### The strain along [100] under uniaxial stress that gives Pd4SiGe3 (I4mm) a chosen density

The target is a density of 8.93 g/cm³ for Pd4SiGe3 (I4mm), within 0.01 g/cm³. The setting to vary is strain along [100] under uniaxial stress. Each run uses PBE in Quantum ESPRESSO. The settings at which a calculation may be performed are restricted to -2.4, -1.6, -0.8 and 0 %.

The first result is 8.85 g/cm³. It comes from the run at 0 %. So far the result was too low. It is known that stretching a crystal usually lowers its density. That pointed to -0.8 % as the next setting. The run gave 8.89 g/cm³. Draw a straight line through the last two results. It meets the target near -1.60 %. The closest setting is -1.6 %, which gives 8.93 g/cm³. The target is 8.93 g/cm³, and this is within the tolerance. We stop here.